Calculations with PBE in VASP are used to determine the biaxial strain in the (001) plane at which HfTi3Si4 (Pmmm) has an in-plane stress of −1.39 GPa, within 0.20 GPa. Because the runs were restricted to -1, -0.5, +0.5 and +1 %, intermediate settings are not considered here.

A first calculation is made at +0.5 % and gives 0.86 GPa. As the result is too high and more stretching needs more tensile stress, the search moves to −0.5 %. That run gives −0.89 GPa. The last two runs, joined by a straight line, point to roughly −0.79 %. Since −1 % is the nearest setting available, it is calculated next and gives −1.81 GPa. The target −1.39 GPa falls between the results for −1 % and −0.5 %, which are adjacent settings. Both miss the tolerance. Closest: −1 %, at −1.81 GPa. A straight line between the two results crosses the target near −0.77 %.

All calculations made in the course of the search appear in the following table, in chronological order.

| strain (%) | in-plane stress (GPa) |
|---|---|
| 0.5 | 0.86 |
| −0.5 | −0.89 |
| −1 | −1.81 |